At which biaxial strain in the (001) plane does the minimum direct gap of Ge4TeSeS2 (Pm) come to 0.805 eV, within 0.002 eV? This was determined from rev-vdW-DF2 calculations performed in Quantum ESPRESSO. Runs are available at -1, 0, +1 and +2 % and at no other settings.

The search started at 0 %, where the value obtained was 0.798 eV.

With the value too low and only one run available, the direction was uncertain, so a second calculation was carried out at -1 %. It gave 0.726 eV.

The value departed further from the target, so the search was reversed and a calculation at +1 % gave 0.804 eV.

The result is within the tolerance, and no further runs were needed. In total the search took three runs.